**Screening crystals that contain phosphorus for a target band gap**

Which of 11 crystals that contain phosphorus reaches a band gap of 1.8 eV, within 0.1 eV? r2SCAN+D3(BJ) calculations in VASP 6.6.1 test one candidate at a time. Relaxation of the structures was done earlier with r2SCAN, not with the method used here. The mean atomic mass of each candidate is already known:

```
candidate,structure,mean atomic mass (u)
AlIn2P3,Cc,58
Ga3SbAs2P2,Cm,68
AlIn5P6,Cm,66
SrSnP,P4/nmm,79
In6As5P,Cm,91
CdSnP2,I-42d,73
Ga2In2AsP3,Cm,67
Al7Sb2P5,R3m,42
Al2AsP,Cm,40
ZnSnAsP,Pmm2,72
In3As2P,Pmm2,88
```

Among crystals that contain phosphorus, those whose mean atomic mass is higher have mostly shown a smaller band gap in earlier results. The search uses this as a guide.

First up is Al7Sb2P5, at 0.4 eV.

To go up, the next choice is Al2AsP, whose mean atomic mass of 40 u is lower. It gives 1.8 eV.

With this result the search has found its crystal, after two runs.